The question is which of 8 crystals with the zinc-blende structure has a band gap of 2.45 eV, within 0.10 eV. I calculated the band gap for one candidate at a time, with r2SCAN0 in VASP 6.6.1. The candidates and their known mean atomic mass:

```
candidate  mean atomic mass (u)
CdS                          72
HgTe                        164
GaSb                         96
CdTe                        120
AgI                         117
KI                           83
ZnSe                         72
BaS                          85
```

Earlier results for crystals with the zinc-blende structure show that those with a higher mean atomic mass mostly have a smaller band gap. I used that to choose among the candidates.

1. The search began with CdS. That gives 3.10 eV.
2. The value is too high. Next came BaS, with a higher mean atomic mass of 85 u. That gives 4.48 eV.
3. BaS took the result further from the target. That shows the mean atomic mass is only a rough guide. Being too high, the value points to a higher mean atomic mass. Accordingly, CdTe (120 u) is calculated next, giving 2.46 eV.

This is the one. The search among the crystals stops here.